The question: at which biaxial strain in its plane does the work function of VSnS4 (single layer) reach 5.990 eV, within 0.009 eV? We answer it with PBEsol calculations in VASP. Runs are possible only at -0.75, 0, +0.75 and +1.5 %.

At 0 %, the first run gives 5.915 eV. That is below the target. A single run cannot tell the direction, so we also try -0.75 %. It gives 5.864 eV. The change was in the wrong direction. We switch sides and run at +0.75 %. It gives 5.962 eV. The last two runs define a straight line. It meets the target at roughly +1.18 %. At +1.5 %, the nearest setting, we get 6.006 eV. We stop here with no setting found. The results for +0.75 % and +1.5 % lie on either side of 5.990 eV, and no setting lies between them. Both miss the tolerance. The closest result is 6.006 eV, from +1.5 %. The target would be reached at about +1.23 % on a straight line.